## Worked example: the pressure at which SiGe (P3m1) reaches a given mean nearest-neighbour distance

The task is to find the pressure at which SiGe (P3m1) has a mean nearest-neighbour distance of 2.372 Å, within 0.002 Å. Each trial is an r2SCAN calculation in the unnamed plane-wave code. The calculations can be carried out only at the following settings: 0, 1.5, 3, 4.5 and 6 GPa.

A first calculation at 0 GPa yields 2.399 Å.

Our value is too high at this stage. Since pressure usually brings the atoms closer together, the next setting to try is 1.5 GPa, and it gives 2.385 Å.

A straight line through the last two runs reaches the target at about 2.9 GPa. The nearest available setting is 3 GPa, which gives 2.373 Å.

This lies within the tolerance, so we are finished after three runs.